Which of 13 crystals that contain selenium has a density of 6.594 g/cm³, within 0.100 g/cm³? To answer this, we calculate the density with PBE in VASP, one candidate at a time.

The table below gives the known mean atomic mass of each candidate.

```json
[
  {"candidate": "Ba4ScNbSe8 (C2/m)", "mean atomic mass (u)": 94.2},
  {"candidate": "Zn2Hg2SeS3 (Pm)", "mean atomic mass (u)": 88.4},
  {"candidate": "KNaSe (half-Heusler)", "mean atomic mass (u)": 47.0},
  {"candidate": "MgSnSeS (R3m)", "mean atomic mass (u)": 63.5},
  {"candidate": "Cd4Hg2Se5S (P3m1)", "mean atomic mass (u)": 106.5},
  {"candidate": "Hg3Te2Se (P3m1)", "mean atomic mass (u)": 156.0},
  {"candidate": "AuBiSeS (R3m)", "mean atomic mass (u)": 129.2},
  {"candidate": "Ag6TeSe5 (P3m1)", "mean atomic mass (u)": 97.5},
  {"candidate": "Hg8Te3Se4S (P3m1)", "mean atomic mass (u)": 146.0},
  {"candidate": "CaZnGeSe3 (P-6)", "mean atomic mass (u)": 69.2},
  {"candidate": "Tl3AsSeS2 (Cm)", "mean atomic mass (u)": 118.7},
  {"candidate": "Hg7Se5S2 (R3m)", "mean atomic mass (u)": 133.1},
  {"candidate": "MgCu2SnSe4 (C2/m)", "mean atomic mass (u)": 73.2}
]
```

For crystals that contain selenium, a higher mean atomic mass has mostly gone together with a higher density in earlier results. We use this to decide which candidate to try. For the first candidate, Ag6TeSe5, the density is 6.007 g/cm³. That is too low, so the next candidate should have a higher mean atomic mass: Cd4Hg2Se5S, at 106.5 u. It gives 5.991 g/cm³. Cd4Hg2Se5S does not behave as the rule of thumb predicts, since its result moved away from the target. So other factors besides the mean atomic mass play a part, and the search continues. As the value falls short of the target, a crystal with a higher mean atomic mass is chosen next. This is Tl3AsSeS2, at 118.7 u, and the result is 6.562 g/cm³. Since the result lies within the tolerance of the target, this is the crystal we were searching for.